Which strain along [111] under uniaxial stress gives SrTiO3 (cubic perovskite) a band gap of 2.12 eV? The tolerance is 0.01 eV. Runs with r2SCAN in VASP 6.6.1 settle this. Only the settings -4.5, -3, -1.5 and 0 % are available for runs.

The search starts at 0 %. The value there is 2.23 eV. The opening run used the extreme setting at one end. Its value lay above the target. The remaining candidates all lie on one side of it. Of these, -1.5 % comes next. It yields 2.18 eV.

The last two runs define a straight line. It meets the target at about -3.3 %. At -3 %, the nearest setting, the value is 2.12 eV. This value counts as a match for the target of 2.12 eV. The search ends here.